### A search among crystals of four elements for a given mean nearest-neighbour distance

Which of 10 crystals of four elements has a mean nearest-neighbour distance of 2.003 Å, within 0.020 Å? To find out, we calculate the mean nearest-neighbour distance for one candidate after another with PBE in VASP 6.6.1. The mean atomic mass is already known for every candidate and is listed below.

\begin{tabular}{lrr}
\hline
candidate & structure & mean atomic mass (u) \\
\hline
MgGeSn2O6 & R3 & 43.0 \\
Ta2NbCN2 & Cm & 82.5 \\
CoCuSnBi & P3m1 & 112.5 \\
YScAlN3 & P2\_1 & 33.8 \\
ZrMnOsW & I-4m2 & 130.1 \\
SrAl2SnO6 & P-3m1 & 35.6 \\
La2LuYO6 & P2\_1/c & 63.8 \\
Ti2Nb3C2N3 & Amm2 & 44.0 \\
Ni3PdSi2Ge2 & Pm & 60.5 \\
ZnCdCu4O6 & Cm & 44.0 \\
\hline
\end{tabular}

Earlier results for crystals of four elements show that those with a higher mean atomic mass mostly have a larger mean nearest-neighbour distance, and this guides which candidate to try next.

The search begins with Ta2NbCN2, at 2.098 Å. Because the result is too high, we choose La2LuYO6 next, whose mean atomic mass of 63.8 u is lower. Its value is 2.251 Å. The result for La2LuYO6 moved away from the target, against the rule of thumb, so the mean atomic mass is clearly not all that counts. The search continues. Because the result is too high, we choose YScAlN3 next, whose mean atomic mass of 33.8 u is lower. Its value is 1.999 Å. With this result the search is complete, as this crystal is the one we set out to find.